### In2Ni3Bi2 (C2/m): finding the biaxial strain in the (010) plane that gives a target volume per atom

This study searches for the biaxial strain in the (010) plane that brings the volume per atom of In2Ni3Bi2 (C2/m) to 19.201 Å³, to within 0.050 Å³, using PBEsol calculations in VASP. Runs can be performed at -2.4, -1.2, 0, +1.2 and +2.4 %, and at no settings in between.

A first calculation at 0 % returns 18.967 Å³. At this point the result is too low. It is known that stretching a crystal usually gives it more volume. This points the search toward +1.2 %, where the value is 19.201 Å³. This meets the target of 19.201 Å³ within the tolerance, so the search stops after two runs.